At what biaxial strain in the (001) plane does the maximum zone-centre phonon frequency without LO shift of In6AsP5 (C222) come to 342.12 cm⁻¹ (within 0.50 cm⁻¹)? To find out, we ran r2SCAN calculations in the unnamed plane-wave code. The available settings are -2.4, -1.6, -0.8 and 0 %, and no others can be run.

The first run, at -0.8 %, gives 335.48 cm⁻¹. That falls short of the target. To see which way to go we need a second run, at -1.6 %, and it gives 338.70 cm⁻¹.

The last two runs, joined by a straight line, point to about -2.45 %. So we take -2.4 %, the closest available setting, which gives 341.93 cm⁻¹. That lands within the tolerance, so we are done after three runs.

Here are all the runs described above, in the order we did them:

```json
[
  {"strain (%)": -0.8, "max. phonon at Γ, no LO shift (cm⁻¹)": 335.48},
  {"strain (%)": -1.6, "max. phonon at Γ, no LO shift (cm⁻¹)": 338.70},
  {"strain (%)": -2.4, "max. phonon at Γ, no LO shift (cm⁻¹)": 341.93}
]
```